## Adjustment of biaxial strain in the (100) plane to reach a prescribed mean nearest-neighbour distance for Sr2TiSnO6 (I4/m)

For Sr2TiSnO6 (I4/m), the biaxial strain in the (100) plane giving a mean nearest-neighbour distance of 2.0994 Å within 0.0009 Å is located with PET-MAD-S 1.6 calculations in UPET. Runs are restricted to -1.5, -1, -0.5 and 0 %, and no other settings can be used.

The first run, at -1.5 %, gives 2.0808 Å. It is known that stretching a crystal usually moves its atoms apart. With the current value too low, -1 % was therefore chosen next, and 2.0871 Å was obtained.

From a straight line through the last two results, the target is expected at about -0.02 %. The run at 0 %, the nearest possible, gives 2.0997 Å. The target of 2.0994 Å is thus met within the tolerance, and the search is concluded after three runs.

For reference, the runs are tabulated below in the order of execution.

```
strain (%)	mean nearest-neighbour distance (Å)
-1.5	2.0808
-1	2.0871
0	2.0997
```